Among 10 indium vacancies, one with a defect formation energy of 4.1 eV, within 0.3 eV, is sought. Candidates are calculated one at a time with PBEsol in VASP 6.6.1. The outward shift of the neighbours of each candidate, known from earlier calculations, is listed below.

| candidate | crystal structure | defect | mean outward shift of neighbours (Å) |
|---|---|---|---|
| ScAlIn2O6 | R3 | In vacancy (site 2 of 2), cell of 39 atoms | 0.175 |
| Al2In3SbAs4 | R3m | In vacancy (site 2 of 3), cell of 29 atoms | −0.432 |
| In7Bi | P-6m2 | In vacancy (site 3 of 3), cell of 23 atoms | −0.033 |
| Al3GaIn2N6 | Cm | In vacancy (site 2 of 2), cell of 35 atoms | 0.066 |
| Al3In5N8 | Cm | In vacancy (site 3 of 5), cell of 31 atoms | 0.124 |
| Al2InN3 | P3m1 | In vacancy (site 1 of 2), cell of 35 atoms | 0.037 |
| InPd5As | P4/mmm | In vacancy, cell of 27 atoms | −0.031 |
| InAlN2 | R-3m | In vacancy, cell of 27 atoms | 0.116 |
| In7Au4Sb | Amm2 | In vacancy (site 2 of 5), cell of 23 atoms | −0.055 |
| In2O3 | Ia-3 | In vacancy (site 1 of 2), cell of 39 atoms | 0.199 |

The choice is guided by earlier results for indium vacancies, in which the defect formation energy is mostly higher where the outward shift of the neighbours is larger.

1. The search starts with the In vacancy in Al3In5N8, which gives 6.3 eV.
2. Since the result lies above the target, the next candidate should have a smaller outward shift of the neighbours. The choice is the In vacancy in InPd5As (−0.031 Å), giving 3.6 eV.
3. Since the result is too low, the In vacancy in Al2InN3 is taken next, with its larger outward shift of the neighbours of 0.037 Å. It gives 5.9 eV.

No untried candidate has an outward shift of the neighbours between −0.031 Å and 0.037 Å, the interval indicated by the results and by the rule guiding the search. The search therefore stops, with the 3.6 eV of the In vacancy in InPd5As as the nearest result.